This search goes through 17 crystals of space group R-3c one at a time, calculating the elastic constant C33 with PBEsol in VASP, until one reaches 65 GPa within 10 GPa. Earlier calculations give the formation energy of each candidate:

| candidate | formation energy (eV/atom) |
|---|---|
| CdCO3 | -1.4196 |
| LuInO3 | -2.4724 |
| Al2O3 | -3.1493 |
| In2O3 | -1.6615 |
| ScBS3 | -1.0894 |
| LiAsO3 | -1.3872 |
| NaNO3 | -1.0624 |
| CaCS3 | -0.6137 |
| GaBO3 | -2.2287 |
| LiNO3 | -1.1028 |
| Ca4PdS6 | -1.5790 |
| InF3 | -2.5043 |
| CaSe3C | -0.2978 |
| Ga2O3 | -1.9579 |
| CdGeO3 | -1.4644 |
| NbCuO3 | -1.9885 |
| MgSiO3 | -2.6284 |

For crystals of space group R-3c, earlier results show that a higher formation energy mostly goes with a lower elastic constant C33. The choice of candidate follows this.

First up is MgSiO3: its elastic constant C33 comes out at 149 GPa.

The value is too high, so the next candidate, GaBO3, has a higher formation energy (-2.2287 eV/atom). It yields 272 GPa.

The rule of thumb fails for GaBO3, whose result moved away from the target. Clearly the formation energy is not the whole story, and the search continues. Being too high, the value points to a higher formation energy. Accordingly, NaNO3 (-1.0624 eV/atom) is calculated next, giving 32 GPa.

From the last two runs, a linear estimate points to a formation energy of about -1.2228 eV/atom. LiNO3, with -1.1028 eV/atom, is closest among the rest and yields 70 GPa.

This meets the target of 65 GPa, so it is the crystal in question.